## The density across crystals of space group Fd-3m: looking for a given value

There are 13 crystals of space group Fd-3m to choose from. The target is a density of 4.900 g/cm³, with a tolerance of 0.200 g/cm³. The candidates are calculated one after another with PBE in the unnamed code. Each candidate has a known mean atomic mass. These values are given below.

| candidate | mean atomic mass (u) |
|---|---|
| In3O4 | 58 |
| Si3N4 | 20 |
| Ge2C | 52 |
| Pd | 106 |
| TaNbC2 | 74 |
| TaAgO3 | 67 |
| NaAu | 110 |
| Rh | 103 |
| ScInN2 | 47 |
| LiReO4 | 43 |
| Hf3N4 | 84 |
| Ga3O4 | 39 |
| CoNiSi4 | 38 |

Among crystals of space group Fd-3m, a higher mean atomic mass mostly goes with a higher density. This is known from earlier results. It helps us choose the next candidate.

First, Ga3O4 is calculated. The result is 5.681 g/cm³. Since the value is too high, the search moves to a lower mean atomic mass. The next candidate is CoNiSi4, with 38 u. It gives 4.894 g/cm³. This crystal meets the target. No further candidates need to be checked.